Task: find which of 13 crystals that contain magnesium has a volume per atom of 25.735 Å³, within 0.700 Å³. Volume per atom is calculated one candidate at a time with r2SCAN in VASP 6.6.1. Mean atomic mass is already known for each candidate:

| candidate | mean atomic mass (u) |
|---|---|
| Mg5CdO6 (P4/mmm) | 27.5 |
| MgZn2S3 (P-3m1) | 41.9 |
| MgSc2HfO6 (P-3m1) | 38.9 |
| RbMgSb (P4/nmm) | 77.2 |
| Mg2Zn3Se4S (R3m) | 59.3 |
| MgAl2 (Cmmm) | 26.1 |
| MgAlAu2 (P6_3/mmc) | 111.3 |
| MgSnO3 (Cmcm) | 38.2 |
| NaMgF3 (Pnma) | 20.9 |
| Mg5Pb (R32) | 54.8 |
| MgZrAl2O6 (P4/mmm) | 26.5 |
| MgZn3Si2Ge2O12 (P1) | 30.7 |
| Mg2CdBi2 (P-3m1) | 115.8 |

Among crystals that contain magnesium, a higher mean atomic mass has mostly gone with a larger volume per atom in earlier results. The search uses this to choose candidates.

1. The search starts with NaMgF3: volume per atom is 10.984 Å³.
2. RbMgSb follows, chosen for its higher mean atomic mass of 77.2 u. Result: 34.183 Å³.
3. From a straight line through the last two points, the target lies at a mean atomic mass of roughly 56.7 u. Mg5Pb, with 54.8 u, comes closest and gives 23.345 Å³.
4. The last two results, joined by a straight line, point to a mean atomic mass of about 59.7 u. Next is Mg2Zn3Se4S (59.3 u): 23.385 Å³.

The search rule, applied to the data collected, narrows the required mean atomic mass to between 59.3 u and 77.2 u. None of the candidates still untested lies inside these limits. Mg2Zn3Se4S came closest, with 23.385 Å³. The search is therefore stopped without a crystal that meets the target of 25.735 Å³.